### Control of the strain normal to the plane of WSeS (P-3m1) by the biaxial strain in the (0001) plane

Calculations with GFN1-xTB in tblite 0.8.0 are used to find the biaxial strain in the (0001) plane that brings the strain normal to the plane of WSeS (P-3m1) to -0.609 %, within 0.060 %. Calculations are available only at the following settings: -2, -1, +1 and +2 %.

The search begins at +1 %, with a result of -0.289 %. The value so far is too high. Since a crystal that is stretched in a plane usually gets thinner across it, the next run uses +2 %, which gives -0.606 %. With this value inside the tolerance, the search is complete after two runs.